Which of 11 crystals that contain ruthenium has a mean nearest-neighbour distance of 2.123 Å, to within 0.020 Å? The mean nearest-neighbour distance is obtained candidate by candidate from PBEsol calculations in VASP.

For each candidate, the mean atomic mass is available in advance:

```json
[
  {"candidate": "Ru2N", "structure": "R-3m", "mean atomic mass (u)": 72.0},
  {"candidate": "TiRu", "structure": "WC type", "mean atomic mass (u)": 74.5},
  {"candidate": "CoRu5", "structure": "P-6m2", "mean atomic mass (u)": 94.0},
  {"candidate": "Ir3RuO8", "structure": "R-3", "mean atomic mass (u)": 67.1},
  {"candidate": "RuOs3Si4", "structure": "Im-3m", "mean atomic mass (u)": 98.0},
  {"candidate": "Ti2TaRu3", "structure": "P4/mmm", "mean atomic mass (u)": 96.6},
  {"candidate": "RuMo", "structure": "C2", "mean atomic mass (u)": 98.5},
  {"candidate": "NiRhRu2", "structure": "Pmmm", "mean atomic mass (u)": 90.9},
  {"candidate": "RuWCN", "structure": "P-6m2", "mean atomic mass (u)": 77.7},
  {"candidate": "CoNiRu", "structure": "Imm2", "mean atomic mass (u)": 72.9},
  {"candidate": "TiRu6Mo", "structure": "P-6m2", "mean atomic mass (u)": 93.8}
]
```

Earlier calculations on crystals that contain ruthenium indicate that mean atomic mass and mean nearest-neighbour distance mostly rise together: a higher mean atomic mass usually accompanies a larger mean nearest-neighbour distance. The candidates are chosen accordingly.

The first candidate is NiRhRu2, with a mean nearest-neighbour distance of 2.533 Å. The value lies above the target. The search therefore moves to Ru2N, with a lower mean atomic mass of 72.0 u, and obtains 2.116 Å. With its result inside the tolerance, this crystal is the one sought, and no further candidates are examined.